MgZn2CdSe4 (Cm): finding the share of Se replaced by S that gives a chosen volume per atom

The question here is at which share of Se replaced by S the volume per atom of MgZn2CdSe4 (Cm) reaches 24.08 Å³, within 0.20 Å³. We answer it with PET-OMat-S calculations in UPET. Only the settings 0, 25, 50, 75 and 100 % were available for the runs.

The initial setting is 0 %, and it gives 25.97 Å³.

Since the value from the first run is too high and that run already used the end of the range, every remaining candidate lies on one side. The next candidate, 50 %, gives 24.12 Å³. The result is close enough to the target of 24.08 Å³, and the search stops after two runs.